# Which of the crystals of space group Pm has the wanted density

Among 11 crystals of space group Pm, one with a density of 5.5 g/cm³ is wanted. Results within 0.2 g/cm³ count as a match. The density comes from PET-OMat-S calculations in UPET 0.3.1, done for one candidate after another.

The following table gives the mean atomic mass of each candidate, which is already known.

| candidate | mean atomic mass (u) |
|---|---|
| Co2Ni2SiGe3 | 60.15 |
| Al6Sb3As2P | 59.00 |
| Co8AsP3 | 53.28 |
| AlGaInAs3 | 72.72 |
| Co3NiSiGe | 56.03 |
| Al2Ga2Sb2AsP | 67.85 |
| CuAg4PdSn2 | 104.86 |
| YAl2BN4 | 26.21 |
| Ni2PtRuGe4 | 88.01 |
| Ga2Hg3Pt3 | 165.81 |
| Ni5Pt2IrSi8 | 68.78 |

Among crystals of space group Pm, a higher mean atomic mass mostly goes with a higher density. This is known from earlier results. It helps us choose the next candidate. First, Ga2Hg3Pt3 is calculated. The result is 13.2 g/cm³. Since the value is too high, the search moves to a lower mean atomic mass. The next candidate is AlGaInAs3, with 72.72 u. It gives 4.7 g/cm³. From the last two results, a straight line points to a mean atomic mass near 81.48 u. Among those left, Ni2PtRuGe4 has the closest value, 88.01 u. The calculation gives 9.7 g/cm³. After three runs, no matching crystal was found. The search rule and the earlier results set the expected mean atomic mass between 72.72 u and 88.01 u. However, no untried candidate has a mean atomic mass in this interval. The nearest result belongs to AlGaInAs3, with a value of 4.7 g/cm³.